**Biaxial strain in the (100) plane as a control parameter for the density of WMoSe2S2 (Cm)**

The target is a density of 7.24 g/cm³ for WMoSe2S2 (Cm), within 0.01 g/cm³. The corresponding biaxial strain in the (100) plane is located by a sequence of PET-MAD-S 1.6+D3(BJ) calculations in UPET. Runs can be performed at -1, -0.5, 0, +0.5 and +1 % and at no other settings.

At −0.5 %, the first calculation yields 7.26 g/cm³. The current value is too high. It is known that stretching a crystal usually lowers its density. The search therefore moves to 0 %, which yields 7.19 g/cm³. Neither −0.5 % nor 0 % gives a result within the tolerance, although they are neighbouring settings and the target, 7.24 g/cm³, lies between their results. The closest result is 7.26 g/cm³, for −0.5 %. A linear estimate places the target at about −0.36 %.